For BaSrHf2O6 (P4/mmm), the aim is a band gap of 5.119 eV within 0.020 eV. The share of Hf replaced by Zr is varied, and each setting is calculated with HSE06@PBE in GPAW. The geometries were taken from an earlier relaxation with PBEsol. Only the settings 0, 25, 50, 75 and 100 % were available for the runs.

The first run, at 75 %, gives 5.189 eV. The first value is too high. A run at 100 % is needed to establish the direction, and it gives 5.118 eV. This is within the tolerance of the target, so the search ends here.